MoS2 (R3m): the strain along [1-100] under uniaxial stress required for a given minimum direct gap

For MoS2 (R3m), the strain along [1-100] under uniaxial stress was sought at which the minimum direct gap equals 1.692 eV, within 0.009 eV. The answer was obtained from LDA (VWN) calculations in FLEUR MaX-R8.1. All structures used here had first been relaxed with HSE06+D3. Calculations are restricted to the settings -2, -1, 0, +1 and +2 %, and no others can be run.

A first run was made at 0 % and gave 1.800 eV. Too high a value was obtained, and one run does not show which way to go. A second run at −2 % gave 1.877 eV. A straight line through the last two results gives about +2.8 % for the target. The nearest available setting is +2 %, which gave 1.697 eV. This lies within the tolerance, and the search was stopped after three runs.